**Finding the biaxial strain in the (001) plane at which GaIn7As4P4 (Pmm2) reaches a target mean nearest-neighbour distance**

The aim is to find the biaxial strain in the (001) plane at which GaIn7As4P4 (Pmm2) has a mean nearest-neighbour distance of 2.565 Å, to within 0.001 Å. The runs use PBE in VASP 6.6.1. Calculations can be done at -0.8, 0, +0.8 and +1.6 % and at no other setting.

We start at 0 % and get 2.559 Å.

So far the result is too low. We know that stretching a crystal usually moves its atoms apart. That points to +1.6 %, which gives 2.573 Å.

Drawing a straight line through the last two results gives roughly +0.69 %. The nearest setting we can use is +0.8 %, and it gives 2.566 Å.

That is within the tolerance, so the search stops here.